Target: a change in volume per atom of -2.5 % ± 0.1 % for Cu3Ru5 (Im-3m). Setting varied: pressure. Method: PBEsol in VASP 6.6.1. Runs are available only at 2, 4, 6 and 8 GPa.

Run 1 at 2 GPa: -0.8 %. The first result, obtained at the outermost setting, exceeds the target. All remaining settings therefore lie in one direction, and the next run, with 6 GPa, gives -2.2 %.

Moving on in the same direction to 8 GPa gives -2.9 %. Neither 6 GPa nor 8 GPa gives a result within the tolerance, although the target of -2.5 % falls between them. These are neighbouring settings, so no other choice remains. The closest result is -2.2 %, for 6 GPa, and a straight line between the two points reaches the target at about 6.9 GPa.